For Si7SnC8 (P3m1), the strain along [0001] under uniaxial stress required for a volume per atom of 10.88 Å³ within 0.01 Å³ is located by successive PBE+D3 runs in CP2K 2026.2. Calculations are available only at the following settings: -3, -2, -1 and 0 %.

At 0 %, the initial calculation yields 11.06 Å³. The result so far is too high. Given that stretching a crystal usually gives it more volume, −1 % is chosen next and yields 10.97 Å³. Taking the last two results as linear gives about −2.0 % for the target. The nearest available setting is −2 %, with 10.88 Å³. As this is within tolerance of the target value, no further runs are needed.